Using PBEsol in VASP, we search for the share of Os replaced by Ni that gives AlOs (CsCl type) a linear thermal expansion coefficient at 300 K of 7.1 ×10⁻⁶/K, within a tolerance of 0.2 ×10⁻⁶/K. Only the settings 0, 25, 50, 75 and 100 % can actually be computed here.

A first run at 100 % comes out at 11.7 ×10⁻⁶/K. We started at the edge of the range and landed too high. From here the search can only go one way, so we try 75 %. This gives 10.0 ×10⁻⁶/K. Going by a straight line through the two latest runs, the target sits at about 32 %. We run at 25 % and obtain 7.7 ×10⁻⁶/K. Still short of the target, so we push on to 0 %, which gives 7.2 ×10⁻⁶/K. That meets the target, so we stop after four runs.